For YAlO3 (R-3c), the biaxial strain in the (0001) plane is varied until the strain normal to the plane equals 0.77 % within 0.10 %. Each run is a PBE calculation in VASP 6.6.1. Only the settings -2, -1, +1 and +2 % can be run.

Starting at -1 %, the calculation gives 0.50 %. Status: too low. Because a crystal that is stretched in a plane usually gets thinner across it, the search moves to -2 %, which yields 1.03 %. The results for the adjacent settings -2 % and -1 % enclose 0.77 %, yet each lies outside the tolerance. The closest result belongs to -2 % and amounts to 1.03 %. Joining the two results by a straight line gives an estimate of about -1.5 % for the target.